# Finding the biaxial strain in the (100) plane that gives CuInS2 (I-42d) a chosen mean nearest-neighbour distance

We want the biaxial strain in the (100) plane that brings the mean nearest-neighbour distance of CuInS2 (I-42d) to 2.3187 Å. A deviation of up to 0.0010 Å is accepted. The runs use PBEsol, in the unnamed plane-wave code. Bear in mind that the runs are limited to -3, -2, -1 and 0 %.

Run one, at 0 %, returns 2.3325 Å. So far the value is too high. Since stretching a crystal usually moves its atoms apart, the search moves to -2 %. The result is 2.3210 Å. We have not gone far enough. The next run is at -3 %, a step further on. It returns 2.3157 Å. We stop here with no setting found. Between the neighbours -3 % and -2 %, the results straddle 2.3187 Å. Neither is within the tolerance. -2 % is nearest, giving 2.3210 Å. A straight line through both results hits the target at around -2.4 %.